## The minimum direct gap of AlCuO2 (P6_3/mmc) as a function of biaxial strain in the (11-20) plane

At which biaxial strain in the (11-20) plane does AlCuO2 (P6_3/mmc) reach a minimum direct gap of 3.840 eV, within 0.007 eV? We answer this with HSE06 calculations in VASP 6.6.1. The structures had been relaxed beforehand with r2SCAN. The available settings are -3.6, -2.4, -1.2 and 0 %, and runs are limited to these.

We start at -1.2 % and obtain 3.922 eV. The value is above the target. With only one point, the direction is unclear, so we try 0 % and get 3.979 eV.

From a straight line through the two latest results, the target should lie near -2.9 %. The closest setting, -2.4 %, gives 3.881 eV. Linearly, the last two runs point to about -3.4 %. Running at -3.6 %, the nearest available, yields 3.842 eV. The target of 3.840 eV is thus met within the tolerance after four runs.

Each of the runs just described is listed below, in the order in which it was made.

```
strain (%)  minimum direct gap (eV)
-1.2                          3.922
0                             3.979
-2.4                          3.881
-3.6                          3.842
```